I tried to determine the strain along [1-100] under uniaxial stress at which GaSe (R3m) reaches a minimum direct gap of 2.00 eV, allowing a deviation of 0.02 eV. All runs were done with HSE06+D3 in VASP 6.6.1. Only -2, -1, 0, +1 and +2 % could be used as settings in my runs.

For a starting point I chose 0 %. This gave 1.91 eV. With the value too low and only one point so far, I needed a second run to see the trend. At -1 % I got 2.00 eV. That is close enough to the target of 2.00 eV, and the search ended after two runs.